## Searching crystals that contain boron for a given maximum zone-centre phonon frequency without LO shift

The question is which of these 16 crystals that contain boron has a maximum zone-centre phonon frequency without LO shift of 825.13 cm⁻¹, within 40.00 cm⁻¹. The maximum zone-centre phonon frequency without LO shift is calculated with PET-OMat-S in UPET, one candidate at a time. The mean nearest-neighbour distance of each candidate is already known from earlier calculations:

```
candidate,structure,mean nearest-neighbour distance (Å)
RuOsB4,Pmm2,1.941
GaB5P6,P31m,2.006
Fe7CoB4,Cmm2,2.142
LaBC,I4mm,1.813
BAsPN,P3m1,1.794
Y2GaBN4,Cm,1.754
In2B3Sb5,R3m,2.440
CoNiB,Ima2,2.119
AlInB2Sb4,Cm,2.428
Sc3InB,Pm-3m,2.540
In4BSb2P3,R3m,2.517
Ta3VB4,Pm,2.111
GaInBP3,Imm2,2.252
CoNi2B3,Cmcm,1.946
Y2GaBBi4,P3m1,2.751
TiFeB2,Pmn2_1,2.001
```

In earlier results for crystals that contain boron, the mean nearest-neighbour distance and the maximum zone-centre phonon frequency without LO shift mostly move in opposite directions. A larger mean nearest-neighbour distance therefore points to a lower maximum zone-centre phonon frequency without LO shift, and that guides the choice.

The search begins with GaB5P6, which gives 784.39 cm⁻¹. That is too low, so the next pick has a smaller mean nearest-neighbour distance: CoNi2B3, with 1.946 Å. It gives 754.57 cm⁻¹. The result for CoNi2B3 moved away from the target, against the rule of thumb, so the mean nearest-neighbour distance is not all that matters here. The search goes on. To bring the value up, the next candidate has a smaller mean nearest-neighbour distance: RuOsB4 (1.941 Å). The result is 807.92 cm⁻¹. The value is acceptably close to 825.13 cm⁻¹, which makes this crystal the answer.